# Finding the pressure that gives SiGeSn2 (P-4m2) a set density

Find, with PBEsol in VASP 6.6.1, the pressure that gives SiGeSn2 (P-4m2) a density of 5.51 g/cm³ within 0.02 g/cm³. The search is restricted to the settings 0, 1.5, 3, 4.5 and 6 GPa.

The first run, at 3 GPa, gives 5.31 g/cm³. Because pressure raises the density, a value that is too low calls for 6 GPa. Result: 5.52 g/cm³. The answer is 6 GPa, where the value is 5.52 g/cm³, found in two runs.